Which of 13 crystals of two elements reaches a Debye temperature of 420.3 K, within 10.0 K? We compute candidates one by one using PBEsol in the unnamed code.

The table lists the volume per atom of every candidate, taken from earlier calculations.

```
candidate           volume per atom (Å³)
PdSb3 (Im-3)                      26.163
ZrSe (NiAs type)                  19.273
CaCl2 (Pnnm)                      27.340
ZrAg (R-3m)                       19.199
TiMo3 (P2/m)                      15.259
NbC (zinc blende)                 13.827
AlNi3 (Cu3Au type)                10.895
ScRu (CsCl type)                  15.879
TaAs2 (I4/mmm)                    16.295
MnSe (Cmc2_1)                     23.079
Ti3Mo5 (Im-3m)                    15.231
Pt2Sn3 (P6_3/mmc)                 21.353
ZnCu (NiAs type)                  12.356
```

The choice follows a trend from earlier results: in crystals of two elements, the volume per atom and Debye temperature mostly move in opposite directions, so a larger volume per atom points to a lower Debye temperature.

We begin the search at NbC, which yields 457.1 K.

We need a lower value and turn to TiMo3, with a larger volume per atom of 15.259 Å³. It returns 421.8 K.

This crystal is the one the search looks for, so it stops here.